Goal: the thickness of a film with (110) faces at which the electron affinity of CdCN2 (I-42d) reaches 3.808 eV, within 0.020 eV. Calculations use PBEsol in GPAW. The available settings are 3.4, 6.9, 10.3 and 13.8 Å. No others can be run.

The search starts at 13.8 Å, which gives 3.856 eV. Run one was at an extreme setting. The value was above the target. Only one direction is left to search. 10.3 Å was tried next. Result: 3.802 eV. This is within the tolerance. The search ends here.